I want to find, among 12 crystals of space group P2/m, one with a Fermi velocity of 7.90 ×10⁵ m/s, within 0.20 ×10⁵ m/s. I compute the candidates one after another with PBEsol in SIESTA. Known beforehand is the mean atomic mass of each candidate, as listed here:

| candidate | mean atomic mass (u) |
|---|---|
| NbMo3 | 95.2 |
| Ta3Mo | 159.7 |
| CoCuAg2 | 84.6 |
| TiTaRe2 | 150.3 |
| NbW3 | 161.1 |
| FeCo2Pd | 70.0 |
| WMo3 | 117.9 |
| TaW3 | 183.1 |
| RuW3 | 163.1 |
| AlWMo2 | 100.7 |
| HfCrMo2 | 105.6 |
| FeCo2Pt | 92.2 |

In earlier results for crystals of space group P2/m, the ones with a higher mean atomic mass have mostly shown a higher Fermi velocity. This guides which candidate I try next.

The first candidate is FeCo2Pd, which gives 3.06 ×10⁵ m/s.

Since the result falls short of the target, I choose RuW3, with a higher mean atomic mass of 163.1 u. It yields 4.55 ×10⁵ m/s.

The last value is too low. I continue with TaW3, whose mean atomic mass of 183.1 u is higher, and get 7.85 ×10⁵ m/s.

That matches the target of 7.90 ×10⁵ m/s within the tolerance, and I stop after three runs.